To find the biaxial strain in the (10-10) plane that gives YZnPO (R-3m) a strain normal to the plane of -0.6 % (within 0.1 %), I ran SIESTA with PBEsol at several settings. The calculations can only be done at -1.6, -0.8, +0.8 and +1.6 %, so those are the values to pick from.

First I tried +1.6 %. The result was -1.1 %.

We are too low at this point. It is known that a crystal that is stretched in a plane usually gets thinner across it. That points to +0.8 %, which gives -0.6 %. This lies within the tolerance of the target. The search took two runs.